Screening crystals that contain mercury for a specified band gap

Sought: one of 10 crystals that contain mercury with a band gap of 0.92 eV, within 0.04 eV. Candidates are calculated one at a time with TASK in GPAW 26.7.0. All calculations used structures relaxed earlier with PBEsol.

The mean atomic mass of each candidate is already known:

```
candidate	structure	mean atomic mass (u)
CdHg2Te2S	Imm2	133.5
Cd2HgTe2Se	I-4m2	126.6
Hg2TeSe	P3m1	151.9
Cd2Hg8TeSeS8	Pm	114.6
Cd2Hg2SeS3	P3m1	100.1
CdHg2PbSe4	P3m1	129.6
ZnCdHgS3	P3m1	79.1
HgCdTe2	P-4m2	142.1
HgCdTe2	P3m1	142.1
Hg4TeSe3	P-43m	145.9
```

Earlier results for crystals that contain mercury show that a higher mean atomic mass mostly goes with a smaller band gap. This guides the choice of candidates.

First candidate: ZnCdHgS3. Its band gap comes out as 1.81 eV. The value lies above the target, so Cd2Hg8TeSeS8 is chosen for its higher mean atomic mass, 114.6 u. It yields 0.00 eV. Drawing a straight line through the two most recent results points to a mean atomic mass of roughly 96.6 u. Among the candidates left, Cd2Hg2SeS3 lies closest, at 100.1 u, and its calculation returned 0.90 eV. This is within the tolerance, and the search stops at this crystal after three runs.